The question is which of 13 crystals that contain silicon reaches an effective electron mass of 0.472 mₑ within 0.030 mₑ. Each candidate gets its own LDA calculation in VASP.

From earlier calculations I already have the band gap for every candidate, listed below.

```
candidate  structure  band gap (eV)
Lu2Si3O9    P6_3/mcm           4.36
HfSiO4         I-4m2           4.01
SiGeSnO6          P2           2.95
ZrSiN2O           Cm           2.71
SiO2        P6_3/mmc           5.30
Si3SnO8          R3m           3.23
SiGeSn2O8       Cmm2           1.70
Hf2SiGeO8      I-4m2           4.74
HfSiN2O           Cc           3.63
ZrSiO4          Amm2           4.78
Si2GeSnO8       Pmmm           2.59
In2SiGeO7         Cm           2.63
SiGeS4        I4_1/a           0.95
```

The choice is guided by earlier results for crystals that contain silicon, where a larger band gap has mostly come with a larger effective electron mass.

1. Starting with SiO2, I obtain an effective electron mass of 0.604 mₑ.
2. The result is too high. Next is ZrSiO4, whose band gap is smaller at 4.78 eV, and it gives 0.672 mₑ.
3. The rule of thumb fails for ZrSiO4: the result moved away from the target. Clearly the band gap is not all that matters. I keep searching. To bring the value down I go to a smaller band gap: Lu2Si3O9 at 4.36 eV gives 0.476 mₑ.

I stopped here, since this crystal fits the target of 0.472 mₑ.